For TaNb3P4 (C2), find the biaxial strain in the (001) plane that gives a volume per atom of 15.332 Å³, to within 0.070 Å³. You compute each setting with PET-OMat-S in UPET 0.3.1. For this task, you pick your runs from -3, -1.5, 0, +1.5 and +3 % and from nothing else.

A first calculation at 0 % gives 16.098 Å³.

So far the result is too high. We know that stretching a crystal usually gives it more volume. This tells us which side to search, and the next run uses -1.5 %, which gives 15.714 Å³.

Drawing a straight line through the last two results puts the target near -3.0 %. The run at -3 %, the nearest setting, gives 15.349 Å³.

The value is within the tolerance, and the search ends after three runs.